## Finding the uniaxial strain along z that gives InP (zinc blende) a target volume per atom

At what uniaxial strain along z does the volume per atom of InP (zinc blende) come to 26.03 Å³, within 0.05 Å³? To find out, we ran PBEsol calculations in the unnamed plane-wave code at several settings. The calculations can only be carried out at -3, -2.5, -2, -1.5, -1, -0.5, 0, +0.5, +1, +1.5, +2, +2.5 and +3 %, so the answer has to come from among these settings.

A first run at 0 % comes out at 25.39 Å³.
Our current value is too low. Physics points the way here: stretching a crystal usually gives it more volume. Following that, we moved to +2 % and obtained 25.90 Å³.
A straight line through the last two runs reaches the target at about +2.51 %. The nearest available setting is +2.5 %, and it gives 26.03 Å³.
The result is within the tolerance, which completes the search after three runs.